Our target is a band gap of 2.10 eV, within 0.08 eV, among 10 films with (11-20) faces. Candidates are calculated one at a time with PBE in SIESTA 5.4.2.

Earlier calculations give the mean nearest-neighbour distance for every candidate, as summarised in the following table.

| candidate | crystal structure | film | mean nearest-neighbour distance (Å) |
|---|---|---|---|
| AlGaSbAs(11-20) | P3m1 | 6.3 Å | 2.54 |
| ZnSiP2(11-20) | R3m | 3.8 Å | 2.23 |
| LaYCu2O4(11-20) | – | 8 Å, Y at the surface | 1.94 |
| MoN(11-20) | WC type | 10.1 Å | 2.14 |
| FeNi(11-20) | WC type | 3.7 Å | 2.41 |
| CaMg2Bi2(11-20) | P-3m1 | 7.1 Å | 3.00 |
| GaSe(11-20) | NiAs type | 13.4 Å | 2.73 |
| CaAlSi(11-20) | P-6m2 | 16.8 Å | 2.70 |
| LaAlCu2O4(11-20) | – | 8 Å, Al at the surface | 1.94 |
| In2SbAs(11-20) | R-3m | 6.2 Å | 2.86 |

In earlier results for films with (11-20) faces, candidates with a larger mean nearest-neighbour distance mostly had a smaller band gap, so we let the mean nearest-neighbour distance steer the search.

The first candidate is FeNi(11-20), with a band gap of 0.00 eV. Since the value is too low, the next candidate should have a smaller mean nearest-neighbour distance. We chose LaAlCu2O4(11-20), with 1.94 Å, and found 2.11 eV. This meets the target of 2.10 eV within the tolerance, so the search ends with this crystal.